Among 13 crystals that contain zinc, we look for one with an effective electron mass of 0.05 mₑ, to within 0.01 mₑ. Each candidate is calculated in turn, with WC in FLEUR. The crystal structures had been relaxed beforehand, using PBEsol.

Here is the minimum direct gap for each candidate, taken from earlier calculations.

```
candidate           minimum direct gap (eV)
ZnS (zinc blende)                      2.05
Mg2ZnO3 (P-3m1)                        3.17
MgZn5O6 (Cm)                           1.06
MgZnSe2 (P-4m2)                        1.71
ZnO (wurtzite)                         0.70
ZnCdSeS (R3m)                          1.03
MgZnSe2 (P3m1)                         1.55
ZnPbSeS (R3m)                          1.44
ZnCd2Te2Se (I-4m2)                     0.52
ZnBeS2 (P-4m2)                         3.06
MgZn2SeS2 (P3m1)                       1.70
MgZnHgS3 (P3m1)                        0.79
MgZn2O3 (P3m1)                         1.20
```

For crystals that contain zinc, earlier results suggest a simple rule: a larger minimum direct gap mostly means a larger effective electron mass. We follow it here.

We begin with MgZnSe2 (P-4m2), which gives 0.14 mₑ. Since the result is above the target, we pick MgZn5O6, with a smaller minimum direct gap of 1.06 eV. Result: 0.18 mₑ. Contrary to the tendency, the result for MgZn5O6 moves away from the target. Other factors besides the minimum direct gap matter, and we go on. Since the result is above the target, we pick ZnCd2Te2Se, with a smaller minimum direct gap of 0.52 eV. Result: 0.05 mₑ. This crystal meets the target, and we stop after three runs.